Target: density of states near the Fermi level of AlCo (CsCl type) equal to 0.591 states/eV per atom, tolerance 0.020 states/eV per atom. Variable: thickness of a film with (110) faces. Method: PW91. Program: FLEUR MaX-R8.1. The geometries are those obtained from an earlier relaxation with PBEsol. Runs are available only at the following settings: 6, 8, 10 and 12 Å.

Starting at 8 Å, the result is 0.701 states/eV per atom. Result too high. To establish the direction, the next run is at 6 Å: 0.838 states/eV per atom.

The value moved away from the target, so the setting is changed to the other side, 10 Å. Result: 0.588 states/eV per atom. The tolerance is met. No further runs are made.

All runs described above are listed below in order of execution.

| thickness (Å) | DOS within 0.2 eV of the Fermi level (states/eV per atom) |
|---|---|
| 8 | 0.701 |
| 6 | 0.838 |
| 10 | 0.588 |